Our goal here: a lattice parameter a of 4.0614 Å for Al3GaSb3P (Amm2), within 0.0100 Å, by choosing the right share of Sb replaced by As. All runs are done with PET-MAD-S 1.6 in UPET 0.3.1. Runs can only be done at the following settings: 0, 33.3, 66.7 and 100 %.

At 0 %, our first calculation gives 4.2241 Å. The first run, at the outermost setting, gave a value that is too high. With that, the search can only move in one direction. Next comes 33.3 %, with a result of 4.1406 Å. Drawing a straight line through the last two results, the target lies near 65 %. The nearest available setting, 66.7 %, gives 4.0566 Å. This value is close enough to the target, and we stop after three runs.

All runs from this page are collected below, in the order in which they were done.

| share replaced (%) | a (Å) |
|---|---|
| 0 | 4.2241 |
| 33.3 | 4.1406 |
| 66.7 | 4.0566 |